### Biaxial strain in its plane and the minimum direct gap of InTe (single layer)

Calculations with HSE03 in VASP are used to identify the biaxial strain in its plane that brings the minimum direct gap of InTe (single layer) to 1.50 eV, within 0.03 eV. The calculations rest on crystal structures obtained beforehand by relaxation with PBE. Results can be obtained at -1, 0, +1 and +2 %, and at no other settings.

The search begins at 0 %, where the result is 1.88 eV.
This value is too high, and a single run does not indicate in which direction to proceed. A second run is therefore made at +2 %, giving 1.52 eV.
With this result the target of 1.50 eV is met within the tolerance, and the search is complete.